Screening crystals that contain arsenic for a target minimum direct gap

The question is which of 10 crystals that contain arsenic reaches a minimum direct gap of 0.98 eV, with a tolerance of 0.06 eV. Candidates are calculated individually with PBE in FLEUR. Geometries come from a prior relaxation with LDA. The mean atomic mass is already known for every candidate and is listed below.

| candidate | structure | mean atomic mass (u) |
|---|---|---|
| NaLi2As | Heusler | 27.9 |
| PdAs2 | C2/c | 85.4 |
| GaAs | zinc blende | 72.3 |
| Al2SbAs | P3m1 | 62.7 |
| Al2AsP | P-4m2 | 40.0 |
| PtAs2 | C2/c | 115.0 |
| SrAs2O6 | P-31m | 37.1 |
| CaBe2As2 | P-3m1 | 41.6 |
| Al2InSb2As | I-4m2 | 81.2 |
| Ga5InAs3P3 | P3m1 | 65.1 |

The candidates are crystals that contain arsenic. For such crystals that contain arsenic, earlier results link a higher mean atomic mass with a smaller minimum direct gap in most cases. The choice relies on this link.

The first calculation, for Ga5InAs3P3, yields a minimum direct gap of 0.34 eV.

To bring the value up, CaBe2As2 is calculated next, with a lower mean atomic mass of 41.6 u. It yields 1.38 eV.

Since the value is above the target, a crystal with a higher mean atomic mass is chosen next. This is Al2SbAs (62.7 u), which gives 0.54 eV.

The search ends without a match. Judging from the results so far and the rule guiding the search, the wanted crystal should have a mean atomic mass between 41.6 u and 62.7 u, but none of the remaining candidates falls in that range. The closest result was that of CaBe2As2, at 1.38 eV.